At which biaxial strain in the (001) plane does the volume per atom of WB4 (Immm) reach 8.735 Å³, within 0.020 Å³? We answer this with MACE-MPA-0 calculations in MACE 0.3.16. Runs can be performed at -1.5, -0.75, 0, +0.75 and +1.5 %, but not at any intermediate setting.

Our first run is at 0 % and gives 8.643 Å³.

So far the value is too low. We know that stretching a crystal usually gives it more volume, so the search continues with +1.5 % and obtains 8.811 Å³.

Drawing a straight line through the latest two points puts the target near +0.82 %. At +0.75 %, the closest setting, the result is 8.727 Å³.

This is within the tolerance, so the search ends here after three runs.